Goal: a density of 6.7 g/cm³, within 0.2 g/cm³. Candidates: 17 crystals of three elements. Method: PBEsol in Quantum ESPRESSO, one candidate per run. We already have the mean atomic mass for all candidates. They are listed here.

| candidate | structure | mean atomic mass (u) |
|---|---|---|
| HfTiO4 | Pmn2_1 | 48.4 |
| YAl2N3 | Cmc2_1 | 30.8 |
| Zr6NiTe2 | P-62m | 95.7 |
| PbZrO3 | Pnma | 69.3 |
| NbCr5C6 | Pmmm | 35.4 |
| V3As2Se3 | P-62m | 67.4 |
| LiAg3Cl4 | Pm-3m | 59.0 |
| TiNbO4 | Imm2 | 34.1 |
| TaNb2P3 | Immm | 76.6 |
| Ta5NbRu6 | C2/m | 133.7 |
| Ti3GeO8 | Cmmm | 28.7 |
| In8AsP7 | Fmm2 | 75.6 |
| TaSbSe5 | I4mm | 99.7 |
| ScBP2 | Amm2 | 29.4 |
| Ge5Se4S | R-3m | 71.1 |
| La4P3Se | Pm-3m | 90.9 |
| CdPbSe2 | P-4m2 | 119.4 |

Among crystals of three elements, earlier results link mean atomic mass and density: those with a higher mean atomic mass mostly have a higher density. This helps us pick. The first candidate is Ti3GeO8. Its density comes out at 4.7 g/cm³. This is too low. So the next crystal should have a higher mean atomic mass. We take HfTiO4, with mean atomic mass 48.4 u. It gives 4.3 g/cm³. This is further from the target, not closer. So mean atomic mass does not explain everything. The search continues after HfTiO4. Since the result is too low, we choose a crystal with a higher mean atomic mass. This is TaNb2P3, at 76.6 u. Its result is 8.0 g/cm³. From a straight line through the two most recent points, a mean atomic mass of about 66.7 u is expected to meet the target. Among those left, V3As2Se3 (67.4 u) is nearest, and its result is 6.6 g/cm³. That matches the target. The search stops here.